Finding the biaxial strain in the (11-20) plane that gives AlAgO2 (P6_3/mmc) its desired mean nearest-neighbour distance

At which biaxial strain in the (11-20) plane does the mean nearest-neighbour distance of AlAgO2 (P6_3/mmc) reach 1.980 Å, within 0.003 Å? Calculations with CHGNet 0.3.0 in the chgnet package are used to answer this question. Calculations are available only at the following settings: -1.5, -0.75, 0, +0.75 and +1.5 %.

An initial run is made at 0 %, and it gives 1.986 Å.

It is well established that stretching a crystal usually moves its atoms apart. As the current result was too high, the setting -0.75 % was the sensible next choice, and it returned 1.971 Å. None of the available settings reproduces 1.980 Å within the tolerance. The two adjacent settings -0.75 % and 0 % give results on either side of it. The closest is 0 %, at 1.986 Å, while a straight line drawn between the two results crosses the target at approximately -0.30 %.